Adjusting biaxial strain in the (111) plane to reach a target minimum optical phonon frequency for ZnSe (zinc blende)

At which biaxial strain in the (111) plane does the minimum optical phonon frequency of ZnSe (zinc blende) reach 343.7 cm⁻¹, within 0.7 cm⁻¹? I answer this with Stillinger-Weber calculations in LAMMPS 22 Jul 2025. The workflow only runs at a fixed set of settings, so I can choose among -2, -1, +1 and +2 % and no other values.

The run at +2 % comes first and gives 328.7 cm⁻¹. Run one was made at the extreme setting and fell short of the target. With the remaining settings all on one side, +1 % came next. Its result was 333.3 cm⁻¹.

From the last two runs, a linear estimate gives roughly -1.3 %. I use -1 %, as close as the settings allow, and get 340.8 cm⁻¹. The straight line through the last two results crosses the target at about -1.8 %. At the nearest setting, -2 %, I get 343.3 cm⁻¹. So the answer is -2 %, with 343.3 cm⁻¹, found in four runs.